# Which of the crystals of three elements has the cohesive energy we want

Here we have 11 crystals of three elements, and we want the one whose cohesive energy is 4.11 eV/atom, give or take 0.09 eV/atom. The cohesive energy of each candidate gets calculated with RPA@HF in VASP, one after the other. Just so it's clear where the structures come from, they had been relaxed with r2SCAN+D3(BJ) beforehand, not with the method used for these values. What we have to start with is the mean atomic mass of each one:

```
candidate,structure,mean atomic mass (u)
SnSeS,P2/m,76.58
TeCO,R3m,51.87
SiSeS,P2/m,46.37
CSO,R3m,20.02
Si2TeS3,Cm,46.66
SeCO,R3m,35.66
SiTeS,Ima2,62.58
PTeI,P3m1,95.16
AsTeI,P3m1,109.81
BiTeI,P3m1,154.49
SbTeI,P3m1,125.42
```

Because earlier results for crystals of three elements show a higher mean atomic mass mostly paired with a lower cohesive energy, the mean atomic mass guides which candidate to try.

The search opens with SnSeS, with a cohesive energy of 2.99 eV/atom.

Below the target. Next is CSO, whose mean atomic mass is lower at 20.02 u, giving 4.46 eV/atom.

Taking a straight line through the last two results, the target lands at a mean atomic mass near 33.49 u, so we try SeCO, at 35.66 u, and get 4.12 eV/atom.

Here we have it: this crystal is the one we wanted.